### Tuning the maximum zone-centre phonon frequency without LO shift of BaF2 (fluorite) by biaxial strain in the (110) plane

For BaF2 (fluorite), the biaxial strain in the (110) plane is varied until the maximum zone-centre phonon frequency without LO shift comes within 1 cm⁻¹ of 245 cm⁻¹, with each setting calculated in GPAW at the PW91 level. Runs are possible at the following settings only: -3, -2, -1 and 0 %.

A first calculation at 0 % yields 236 cm⁻¹.
With the first run made at a limit of the range and its value too low, settings on only one side are left for consideration. -1 % is selected next. The result is 245 cm⁻¹.
This is within the tolerance around the target of 245 cm⁻¹, and the search is ended after two runs.